### Finding a crystal with a given mean nearest-neighbour distance among crystals of space group I4/mmm

Among 15 crystals of space group I4/mmm, we look for one with a mean nearest-neighbour distance of 2.21 Å, within 0.03 Å. The mean nearest-neighbour distance is calculated for one candidate at a time with MACE-MPA-0 in MACE 0.3.16. We already know the mean atomic mass of all candidates. The table lists it.

```
candidate   mean atomic mass (u)
TaNiSi2                     74.0
MoGe2                       80.4
SnPb4Se2S3                 120.2
BaSrTaInO6                  61.7
Li2Nb2PbO7                  43.2
Fe2Pt                      102.3
Ni3Ru4                      82.9
FeCo2Pt2                   112.8
Sr3Ru2O7                    48.1
Ta2MoSi6                    69.6
TiSi2O6                     22.2
LiAl3                       22.0
Co                          58.9
Fe5Ni4                      57.1
Zr3RuN4                     53.8
```

Earlier results for crystals of space group I4/mmm show that those with a higher mean atomic mass mostly have a larger mean nearest-neighbour distance as well. This trend guides the choice among the candidates. The calculation for Co, the first candidate, gives 2.43 Å. The result is above the target. Turning to a crystal with a lower mean atomic mass, we pick Li2Nb2PbO7 (43.2 u) and get 2.07 Å. Joining the last two results with a straight line points to a mean atomic mass near 49.3 u. The closest remaining candidate is Sr3Ru2O7, at 48.1 u, which yields 2.14 Å. The result is below the target. Turning to a crystal with a higher mean atomic mass, we pick Zr3RuN4 (53.8 u) and get 2.23 Å. This is close enough to the target of 2.21 Å, so this crystal is the one the search was looking for, found after four runs.